## Search among crystals that contain fluorine for a target band gap

Using mBJ in VASP, calculate the band gap of 10 crystals that contain fluorine one by one until one comes to 2.47 eV within 0.20 eV. All crystal structures had first been relaxed with PBEsol.

Before starting, the mean atomic mass of each crystal is available, as follows.

<table>
<tr><th>candidate</th><th>mean atomic mass (u)</th></tr>
<tr><td>Ca4OF6 (P4_2/nmc)</td><td>26.39</td></tr>
<tr><td>RbBe2BO3F2 (R32)</td><td>22.26</td></tr>
<tr><td>LaSF (P4/nmm)</td><td>63.32</td></tr>
<tr><td>Tl2SiF6 (Fm-3m)</td><td>61.20</td></tr>
<tr><td>KNaMgF4 (I4mm)</td><td>23.20</td></tr>
<tr><td>YOF (R-3m)</td><td>41.30</td></tr>
<tr><td>Al2InF9 (P4/mmm)</td><td>28.31</td></tr>
<tr><td>K2ZnCdF6 (P4/mmm)</td><td>37.00</td></tr>
<tr><td>GaF3 (R-3c)</td><td>31.68</td></tr>
<tr><td>K2PdF6 (Fm-3m)</td><td>33.18</td></tr>
</table>

Guide for the search: among crystals that contain fluorine, the mean atomic mass and the band gap have mostly moved in opposite directions in earlier results, a higher mean atomic mass going with a smaller band gap.

1. Run 1: KNaMgF4, with a band gap of 10.72 eV.
2. Going to a higher mean atomic mass because the value is too high: LaSF, mean atomic mass 63.32 u, result 2.41 eV.

This crystal meets the target of 2.47 eV. Search ended after two runs.